This exercise finds the pressure giving Zr3HfS8 (P-4m2) a lattice parameter a of 4.293 Å, within 0.003 Å. All runs are PBEsol calculations in Quantum ESPRESSO 7.5. Only the settings 0, 1.5, 3 and 6 GPa are available for runs.

The search begins at 0 GPa, with a result of 4.359 Å.

So far the result is too high. We know that pressure usually shortens the lattice parameters. This points to 3 GPa as the next setting, which gives 4.324 Å.

A straight line through the last two points hits the target at about 5.7 GPa. At 6 GPa, the closest available, we obtain 4.292 Å.

The result lies within the tolerance, and the target of 4.293 Å is met after three runs.

Below, the runs described above are listed in the order they were made.

| pressure (GPa) | a (Å) |
|---|---|
| 0 | 4.359 |
| 3 | 4.324 |
| 6 | 4.292 |